Calculations with PBEsol in VASP are used to find which of 9 crystals of space group P-6m2 has a maximum zone-centre phonon frequency without LO shift of 676 cm⁻¹ to within 20 cm⁻¹, treating one candidate at a time.

The following table gives, for each candidate, the bulk modulus taken from earlier calculations.

| candidate | bulk modulus (GPa) |
|---|---|
| KPb2PCl2 | 34.70 |
| Ir3Ru3W2 | 370.60 |
| TiNbC2 | 230.88 |
| KSr2AsI2 | 23.70 |
| Fe2TeSe | 87.89 |
| KHfPBr2 | 40.90 |
| V2W3C5 | 359.79 |
| HfTaAlC | 177.51 |
| Sc5AlN6 | 174.19 |

Earlier results show a trend for crystals of space group P-6m2: those with a higher bulk modulus mostly have a higher maximum zone-centre phonon frequency without LO shift. Candidates are chosen with this in mind.

Beginning with HfTaAlC, the calculation yields a maximum zone-centre phonon frequency without LO shift of 650 cm⁻¹. Since the value falls short of the target, the next candidate should have a higher bulk modulus. The calculation for TiNbC2, whose bulk modulus is 230.88 GPa, gives 662 cm⁻¹. The result matches the target of 676 cm⁻¹ within the tolerance, so this crystal is the one sought, found after two runs.